From 12 crystals that contain gallium, find one with a minimum direct gap of 4.6 eV, to within 0.2 eV. Candidates are calculated singly with mBJ in VASP. All structures come from an earlier relaxation with PBE, a different method.

The table gives the known mean atomic mass of the candidates:

| candidate | mean atomic mass (u) |
|---|---|
| GaAl3N4 (Cm) | 25.8 |
| GaBO3 (R-3c) | 25.7 |
| AlGaBiP (Pmm2) | 84.2 |
| GaAlN2 (Pmn2_1) | 31.2 |
| Al4GaN5 (R3m) | 24.8 |
| LiMg6GaO8 (P4/mmm) | 21.9 |
| GaIn3N4 (P-43m) | 58.8 |
| GaCuTe2 (I-42d) | 97.1 |
| AlGaIn2S6 (Cm) | 51.9 |
| Cs2KGaF6 (Fm-3m) | 48.9 |
| Ga3AlN4 (Cm) | 36.5 |
| AlGaO3 (Cm) | 28.9 |

Since earlier results for crystals that contain gallium mostly pair a higher mean atomic mass with a smaller minimum direct gap, this trend directs the search.

1. Candidate one, GaCuTe2, has a minimum direct gap of 0.9 eV.
2. Since the value is too low, the search moves to a lower mean atomic mass. The choice is GaIn3N4 (58.8 u), which gives 0.9 eV.
3. Below the target: a lower mean atomic mass is needed, and LiMg6GaO8, at 21.9 u, gives 4.6 eV.

This is the crystal that was looked for, so the search ends here.